Finding a crystal among crystals of four elements that has the wanted maximum zone-centre phonon frequency without LO shift

Which of these 16 crystals of four elements has a maximum zone-centre phonon frequency without LO shift of 250.0 cm⁻¹, within 8.0 cm⁻¹? The maximum zone-centre phonon frequency without LO shift is calculated with Stillinger-Weber in LAMMPS, one candidate at a time. The bulk modulus of every candidate is already known from earlier calculations:

| candidate | structure | bulk modulus (GPa) |
|---|---|---|
| ZnHg4Te4Se | I-4 | 45.71 |
| Zn4CdTeSe4 | Imm2 | 65.27 |
| ZnHg7Te5Se3 | R3m | 46.79 |
| Zn6TeSe2S3 | P3m1 | 94.28 |
| Cd4TeSeS2 | Pm | 53.75 |
| Zn3Hg3Te4Se2 | P3m1 | 48.83 |
| Cd6HgTe6Se | Cm | 43.98 |
| ZnCdHgSe3 | Cm | 56.45 |
| Cd3Hg4Se3S4 | R3m | 59.41 |
| Zn5Hg2TeS6 | R3m | 95.97 |
| Zn3Hg3Te5Se | P3m1 | 48.75 |
| Zn4Cd4SeS7 | P3m1 | 75.20 |
| Zn7HgTe2Se6 | Amm2 | 69.23 |
| Zn4TeSeS2 | Cm | 84.65 |
| ZnCd2Hg2Se5 | Imm2 | 54.96 |
| Zn3Hg2Se4S | R3m | 64.36 |

The choice is guided by earlier results for crystals of four elements, where the maximum zone-centre phonon frequency without LO shift is mostly higher when the bulk modulus is higher.

1. The search begins with Zn6TeSe2S3, at 449.6 cm⁻¹.
2. The result is above the target, so the next candidate should have a lower bulk modulus. Zn3Hg3Te4Se2, with 48.83 GPa, comes out at 305.2 cm⁻¹.
3. Since that is too high, we pick Cd6HgTe6Se, whose bulk modulus is lower at 43.98 GPa. Its result is 230.8 cm⁻¹.
4. Going by a linear estimate through the last two results, the target needs a bulk modulus of about 45.23 GPa. Next is ZnHg4Te4Se, closest at 45.71 GPa, which gives 252.0 cm⁻¹.

That matches the target of 250.0 cm⁻¹, so the search ends here.